At which pressure does the lattice parameter c of WMo2N3 (P6_3/mmc) reach 17.0019 Å, within 0.0040 Å? PBEsol calculations in Quantum ESPRESSO answer this. The entries for this crystal cover 0, 2.5, 5 and 7.5 GPa and no other settings.

First run: 2.5 GPa, giving 16.9758 Å.

The last result is too low. As pressure usually shortens the lattice parameters, the next candidate is 0 GPa, whose run gives 17.0026 Å. This is within the tolerance of the target, and the search ends after two runs.